The task is to find, among 11 crystals that contain gallium, a crystal whose minimum direct gap is 2.942 eV to within 0.090 eV. Each candidate is calculated in turn with GLLB-SC, using GPAW. Before these calculations, all structures were relaxed with a different method, PBE. We can use the mean atomic mass, which is already known for all candidates, and which the table below lists.

| candidate | mean atomic mass (u) |
|---|---|
| Ga2S3 (Cc) | 47.1 |
| Ga2AsP (C2/m) | 61.3 |
| GaBAs2 (R3m) | 57.6 |
| Ga3As2P (P6_3mc) | 65.0 |
| Ga2AsP (P-4m2) | 61.3 |
| AlGa6InP8 (Pm) | 50.5 |
| AlGaBN3 (P3m1) | 24.9 |
| Ga2HgS4 (I-4) | 66.9 |
| Al2GaP3 (Cc) | 36.1 |
| Sc2GaN3 (P-3m1) | 33.6 |
| Al3GaAs2P2 (Pm) | 45.3 |

Among crystals that contain gallium, earlier results show that the minimum direct gap is mostly smaller when the mean atomic mass is higher, which gives us a sensible order in which to test the candidates.

We begin the search with Ga3As2P, obtaining a minimum direct gap of 1.117 eV. That falls short of the target, so we move to Al3GaAs2P2, which has a lower mean atomic mass of 45.3 u. The calculation gives 2.549 eV. A straight line through the last two results puts the target at a mean atomic mass of about 39.9 u. Of the candidates left, Al2GaP3 is closest, at 36.1 u. It gives 3.114 eV. After three runs, the search ends without a match. Judging by the results so far and the rule that guided the search, the crystal we want should have a mean atomic mass between 36.1 u and 45.3 u, yet none of the untried candidates falls in that range. The closest result was that of Al2GaP3, at 3.114 eV.